# Matching a set surface energy across films with (100) faces

The question is which of 10 films with (100) faces has a surface energy of 0.953 J/m², within 0.100 J/m². The surface energy is calculated for one candidate at a time with PET-MAD-S 1.6+D3(BJ) in UPET 0.3.1.

Earlier calculations provide the mean nearest-neighbour distance for all candidates. The table gives them.

| candidate | crystal structure | film | mean nearest-neighbour distance (Å) |
|---|---|---|---|
| In2TeS(100) | Pmn2_1 | 4.2 Å | 2.653 |
| GaIn2As3(100) | Imm2 | 6.3 Å | 2.510 |
| YSc2Al2N5(100) | C2/m | 18.4 Å | 2.040 |
| Si2CN4(100) | Aea2 | 11.1 Å | 1.474 |
| Y2Sc2InN5(100) | C2/m | 4.8 Å | 2.063 |
| Al5As3P2(100) | I-4m2 | 5.9 Å | 2.381 |
| ZrO2(100) | Pca2_1 | 5.3 Å | 2.009 |
| GaB2As3(100) | Imm2 | 5.4 Å | 2.101 |
| AlGa2P3(100) | I-4m2 | 5.8 Å | 2.326 |
| GeSnO4(100) | Cmmm | 12.9 Å | 1.899 |

This search draws on earlier results for films with (100) faces. In those, the surface energy was mostly lower when the mean nearest-neighbour distance was larger. The next candidate is chosen accordingly.

The search starts with GaIn2As3(100). The result is 0.756 J/m². The target is higher. Hence AlGa2P3(100) is tried, whose mean nearest-neighbour distance is smaller at 2.326 Å. Its value is 1.129 J/m². If the last two results are joined by a straight line, the target corresponds to a mean nearest-neighbour distance of roughly 2.413 Å. Among those not yet calculated, Al5As3P2(100) (2.381 Å) is nearest, and the result is 1.091 J/m². No match was found. For the wanted crystal, the mean nearest-neighbour distance should lie between 2.381 Å and 2.510 Å. This follows from the results so far and from the rule that guided the search. No candidate left untried falls between these values. The result nearest to this range was that of Al5As3P2(100), at 1.091 J/m².